We have 11 crystals that contain gallium. We want one with a minimum direct gap of 1.902 eV, give or take 0.060 eV. Each candidate is calculated in turn, using PBE in SIESTA 5.4.2.

To guide the choice, we use the mean atomic mass. It is known for all candidates, as listed below.

```
candidate    structure  mean atomic mass (u)
GaCuS2           I-42d                    49
AlGaCu2S4          I-4                    44
Al3Ga3As5P        P3m1                    58
Al5Ga2As5P2        R3m                    51
SrGaGeH           P3m1                    58
Sc2GaInO6        P-3m1                    37
AlGaSbP           Pmm2                    62
YGa2InO6         P-3m1                    44
AgGaS2           I-42d                    60
AlGa2P3             Cm                    43
Li5GaTeN2       P4/mmm                    29
```

We can use a trend seen in crystals that contain gallium. Those with a higher mean atomic mass mostly have a smaller minimum direct gap.

We start with YGa2InO6. The result is 1.840 eV.

With the result below the target, the search moved to AlGa2P3, whose mean atomic mass is lower at 43 u, and obtained 1.451 eV.

The result for AlGa2P3 moved away from the target. This goes against the rule of thumb. So the mean atomic mass is not all that counts. We carry on. To bring the value up, the next candidate has a lower mean atomic mass: Sc2GaInO6 (37 u). The result is 1.922 eV.

This crystal meets the target, 1.902 eV, and we stop after three runs.